Which biaxial strain in the (001) plane gives Ta2O5 (Cmmm) a strain normal to the plane of -0.141 %, within 0.030 %? Runs with PBE in VASP 6.6.1 are used to find it. Runs are available only at -3, -1.5, +1.5 and +3 %.

The search starts at -1.5 %. The result is 0.168 %. So far the result is too high. Because a crystal that is stretched in a plane usually gets thinner across it, the search moved to +3 %. That run gave -0.322 %.

The last two runs, joined by a straight line, point to about +1.3 %. The next run is at +1.5 %, the nearest setting. It gives -0.162 %. This value lies close enough to the target of -0.141 %. The search is complete.